## Adjusting thickness of a film with (100) faces to reach a target surface energy for AlCuO2 (Pna2_1)

This section describes a search for the thickness of a film with (100) faces at which the calculated surface energy of AlCuO2 (Pna2_1) equals 1.09 J/m² within 0.02 J/m². All runs used PBEsol as implemented in VASP. Runs are available at 5.2, 7.8, 10.4 and 13 Å and at no other settings.

A calculation at 5.2 Å gives a value of 0.74 J/m². An undershoot at the very first run, which used the outermost setting, leaves a single direction open. Moving one step in that direction, to 7.8 Å, gives 1.00 J/m².

This moves towards the target but does not reach it. Continuing in the same direction to 13 Å yields 1.08 J/m². With 1.08 J/m² at 13 Å, the target of 1.09 J/m² is reached. The search took three runs.